### Finding the biaxial strain in the (0001) plane at which MgSiN2 (R3m) reaches a chosen minimum direct gap

We want to know the biaxial strain in the (0001) plane for which the minimum direct gap of MgSiN2 (R3m) comes to 1.6 eV within 0.1 eV. Calculations with PBE, carried out in VASP 6.6.1, will tell us. Keep in mind that runs are available only at -1.5, 0, +1.5 and +3 %, so the answer has to be one of these values.

A first run at 0 % gives a value of 1.4 eV.

This is too low, and from a single run we cannot tell which way to go, so we make a second run at -1.5 %. It gives 1.6 eV. The result is within the accepted tolerance, so we can stop.